Among 16 point defects in crystals that contain arsenic, which one has a defect formation energy of 0.68 eV, within 0.10 eV? Calculations with LDA in GPAW check one candidate at a time. Earlier calculations provide the maximum shift of a host atom. The table shows it for each candidate.

| candidate | crystal structure | defect | max. shift of a host atom (Å) |
|---|---|---|---|
| ZnSiAsP | R3m | As-on-Zn antisite, cell of 28 atoms | 0.2 |
| Si3As4 | P-43m | As-on-Si antisite, cell of 28 atoms | 0.1 |
| Al6As5P | Cm | As vacancy (site 3 of 5), cell of 23 atoms | 0.5 |
| Ga3InAs4 | P-4m2 | Ga vacancy (site 2 of 2), cell of 31 atoms | 0.3 |
| As2Se3 | – | As vacancy (6-fold site), sheet, cell of 29 atoms | 0.9 |
| GaInAs2 | P-4m2 | In-on-Ga antisite, cell of 32 atoms | 0.1 |
| Al3As2P | I-4m2 | P vacancy, cell of 29 atoms | 0.2 |
| Al2GaAs3 | P3m1 | As vacancy (next to 3 Al and 1 Ga), cell of 23 atoms | 0.6 |
| AlGaInAs3 | Pmm2 | In vacancy (site 1 of 2), cell of 23 atoms | 0.4 |
| Ga5In3As8 | Amm2 | In-on-As antisite (site 1 of 5), cell of 32 atoms | 0.2 |
| Ga2AsP | Cmm2 | As-on-P antisite (site 2 of 2), cell of 32 atoms | 0.1 |
| GaAs | zinc blende | As-on-Ga antisite, cell of 32 atoms | 0.1 |
| Al2Ga4As3P3 | P3m1 | P-on-As antisite (site 3 of 3), cell of 36 atoms | 0.1 |
| Al4Ga2As3P3 | Pm | Ga-on-Al antisite (site 1 of 4), cell of 24 atoms | 0.0 |
| K5AuAsP | P6_3mc | As vacancy, cell of 31 atoms | 0.5 |
| GaIn3As4 | P-43m | In vacancy, cell of 31 atoms | 0.4 |

We choose by maximum shift of a host atom. For point defects in crystals that contain arsenic, a larger maximum shift of a host atom has mostly gone with a higher defect formation energy.

1. Start with the Ga-on-Al antisite in Al4Ga2As3P3. The result is 0.40 eV.
2. This is too low, so we need a larger maximum shift of a host atom. The As-on-Si antisite in Si3As4 has 0.1 Å. Its result is 0.71 eV.

The result meets 0.68 eV. This is the crystal we sought, found after two runs.